The aim is to find which of 8 crystals of the CsCl type has a Fermi velocity of 3.31 ×10⁵ m/s, within 0.10 ×10⁵ m/s. The Fermi velocity is calculated for one candidate at a time with OFR2 in VASP.

The volume per atom of each candidate, known from earlier calculations, is listed in the following table.

| candidate | volume per atom (Å³) |
|---|---|
| MnNi | 12.0 |
| AuSn | 21.3 |
| CuPd | 13.0 |
| GaCo | 11.3 |
| VRh | 13.7 |
| AlRu | 13.2 |
| VCu | 12.5 |
| VRu | 13.2 |

Previous results for crystals of the CsCl type show volume per atom and Fermi velocity rising together in most cases, those with a larger volume per atom having a higher Fermi velocity. This was used to direct the search.

The first calculation, for GaCo, yields a Fermi velocity of 2.60 ×10⁵ m/s.

This result is too low, so a crystal with a larger volume per atom is taken next: MnNi, with 12.0 Å³. It gives 3.30 ×10⁵ m/s.

Its value lies within the tolerance, and it is thus the crystal sought.